## Finding the strain along [11-20] under uniaxial stress at which LiNbO3 (R3c) reaches a given mean nearest-neighbour distance

At which strain along [11-20] under uniaxial stress does the mean nearest-neighbour distance of LiNbO3 (R3c) reach 1.9073 Å, within 0.0004 Å? PET-OMAD-S calculations in UPET 0.3.1 answer this. Calculations are available only at the following settings: -1.5, -1, -0.5 and 0 %.

The run at -1 % comes first and gives 1.9102 Å.

The result is too high, and because stretching a crystal usually moves its atoms apart, the next setting is -1.5 %. It yields 1.9075 Å.

The result meets the target of 1.9073 Å within the tolerance, so no further run is needed. The search took two runs.